Calculations with r2SCAN in VASP are used to find at which strain along [100] under uniaxial stress the volume per atom of Pd2Pt2Si3Ge (Pm) comes to 15.249 Å³, within 0.010 Å³. Only the settings -3.6, -2.4, -1.2 and 0 % can be used.

The first run, at 0 %, gives 15.283 Å³.

So far the value is too high. We know that stretching a crystal usually gives it more volume. The search therefore moves to -1.2 % and obtains 15.222 Å³. The search ends without a match. The target of 15.249 Å³ sits between the results for -1.2 % and 0 %. These settings are adjacent, and neither result is close enough. The best is -1.2 %, giving 15.222 Å³. Interpolating linearly gives an estimate of about -0.7 %.